Finding the pressure that gives AlCu2Au (Heusler) its wanted maximum zone-centre phonon frequency without LO shift

Calculations with PET-OMat-S in UPET tell us at which pressure the maximum zone-centre phonon frequency without LO shift of AlCu2Au (Heusler) equals 234.6 cm⁻¹ within 1.0 cm⁻¹. Only the settings 0, 2.5, 5 and 7.5 GPa are available for a run, and the search stays within them.

The search begins at 0 GPa, which gives 224.5 cm⁻¹.

The search starts at the end of the available range, but the value there is too low. As a result, every remaining candidate lies on one side, and 2.5 GPa comes next. It yields 234.3 cm⁻¹.

The result falls within the tolerance, which completes the search.